**Pressure as a control parameter for the lattice parameter c of TiTaNbN3 (P3m1)**

The aim here is to find the pressure at which the lattice parameter c of TiTaNbN3 (P3m1) equals 7.521 Å to within 0.006 Å. The calculations use PBEsol as implemented in VASP. Calculations are available only at 0, 5, 10 and 20 GPa.

Beginning at 5 GPa, the calculation returns 7.554 Å. So far the value is too high. It is known that pressure usually shortens the lattice parameters. The next run accordingly used 10 GPa and obtained 7.521 Å. The result is close enough to 7.521 Å to lie within the tolerance, so the search stops here.